## Selecting one of the crystals of the CdI2 type by its Young's modulus

We want a crystal among 9 crystals of the CdI2 type whose Young's modulus is 105 GPa to within 2 GPa. Each candidate is calculated separately with vdW-DF-C09 in SIESTA 5.4.2. The table lists the mean nearest-neighbour distance of each candidate, taken from earlier calculations.

```
candidate  mean nearest-neighbour distance (Å)
SnS2                                     2.605
PtSe2                                    2.544
CdCl2                                    2.640
ZrS2                                     2.558
PtTe2                                    2.721
VS2                                      2.340
TiS2                                     2.414
MgCl2                                    2.517
HfS2                                     2.536
```

Earlier calculations on crystals of the CdI2 type show mean nearest-neighbour distances and Young's moduli mostly moving in opposite directions: a larger mean nearest-neighbour distance tends to come with a lower Young's modulus. The search relies on this.

The first candidate is TiS2, with a Young's modulus of 86 GPa. To raise the value, the next choice has a smaller mean nearest-neighbour distance: VS2, with 2.340 Å, giving 104 GPa. That matches the target of 105 GPa, and the search among the crystals stops here.